The aim is to identify, among 9 crystals that contain indium, a crystal whose band gap is 0.20 eV within 0.03 eV. Calculations with PBE+D3(BJ) in VASP 6.6.1 are performed on one candidate at a time. The calculations rest on crystal structures obtained beforehand by relaxation with PBE.

The table below gives the mean atomic mass, known in advance, for every candidate.

```json
[
  {"candidate": "AlGaIn4Sb3As3 (Cm)", "mean atomic mass (u)": 96},
  {"candidate": "InCuO2 (P3m1)", "mean atomic mass (u)": 53},
  {"candidate": "AlIn3As2P2 (Amm2)", "mean atomic mass (u)": 73},
  {"candidate": "In2S3 (R-3c)", "mean atomic mass (u)": 65},
  {"candidate": "In4Si3GeO14 (R-3m)", "mean atomic mass (u)": 38},
  {"candidate": "GaInCdO4 (R3m)", "mean atomic mass (u)": 52},
  {"candidate": "AlInSbP (P3m1)", "mean atomic mass (u)": 74},
  {"candidate": "Al3InB2As4P2 (C2)", "mean atomic mass (u)": 48},
  {"candidate": "In5AsP4 (Imm2)", "mean atomic mass (u)": 77}
]
```

Earlier results for crystals that contain indium show that those with a higher mean atomic mass mostly have a smaller band gap, and this tendency guides the choice of candidates.

The first calculation concerns AlIn3As2P2 and yields a band gap of 0.40 eV. As the result is too high, In5AsP4 is chosen next, its mean atomic mass of 77 u being higher. It produces 0.19 eV. With this value the search is complete, as this crystal meets the requirement.